We search 10 films with (100) faces that contain aluminium for one whose work function equals 3.493 eV within 0.050 eV. Each candidate in turn gets a calculation with PBEsol in GPAW. Earlier calculations provide the following values of the mean nearest-neighbour distance for the candidates.

```
candidate       crystal structure                     film  mean nearest-neighbour distance (Å)
Ba3Al2Si2(100)               Immm                    6.4 Å                               2.8592
BaAl4(100)                 I4/mmm                    4.5 Å                               2.8278
Al2Ga13W6(100)                  –  14 Å, Al at the surface                               2.6346
Al2CuAu(100)               P2_1/m                    6.2 Å                               2.4968
Al2CuPt(100)                 P2_1                   14.2 Å                               2.4896
AlBP2(100)                   C2/m                   17.6 Å                               2.0053
ZnAl4Ni(100)                 I422                    6.0 Å                               2.4017
Al6CuRu2(100)                C2/m                    8.4 Å                               2.5599
Cr2AlB2(100)                 Cmmm                    8.7 Å                               2.0009
AlW2MoSi5(100)                  –  12 Å, Al at the surface                               2.5443
```

To choose among the candidates, the search uses what earlier results show for films with (100) faces that contain aluminium, namely that a larger mean nearest-neighbour distance mostly comes with a smaller work function.

1. The search starts with ZnAl4Ni(100), whose work function comes out as 4.385 eV.
2. The result lies above the target. We therefore turn to BaAl4(100), whose mean nearest-neighbour distance of 2.8278 Å is larger, and obtain 3.484 eV.

This crystal is therefore the one the search looks for.